What we want is the biaxial strain in the (010) plane at which Mg2GaAgSe4 (Pmn2_1) has a minimum direct gap of 1.18 eV, give or take 0.01 eV. To find it, we run PBEsol calculations in GPAW. Here the choice is fixed in advance: a run is possible at 0, +1.2, +2.4 and +3.6 % and at no other setting.

Starting with +3.6 %, the result is 1.08 eV. Because the first run used an extreme setting and undershot, every remaining candidate lies on the same side. Next up is +1.2 %, and it comes out at 1.28 eV. A linear estimate from the last two runs points to about +2.4 %. Taking the nearest available setting, +2.4 %, we get 1.18 eV. Close enough to 1.18 eV, and the search ends after three runs.